**Finding the pressure at which TaAl3 (I4/mmm) reaches a given volume per atom**

The volume per atom of TaAl3 (I4/mmm) depends on the pressure. We seek the setting that gives 14.111 Å³, within 0.070 Å³, using calculations with SCAN in GPAW. The search is restricted to the settings at which runs can be performed, namely 0, 4, 8 and 16 GPa.

A first calculation at 0 GPa gives a value of 15.512 Å³. As the value found so far is too high and pressure lowers the volume per atom, the search continues with 8 GPa. The result at this setting is 14.735 Å³. A linear estimate from the last two results places the target near 14.4 GPa. We therefore run at 16 GPa, the nearest setting available, and obtain 14.117 Å³. This agrees with the target within the tolerance, and the search concludes.

The following table gathers the runs just described, arranged in the order in which they were performed.

| pressure (GPa) | volume per atom (Å³) |
|---|---|
| 0 | 15.512 |
| 8 | 14.735 |
| 16 | 14.117 |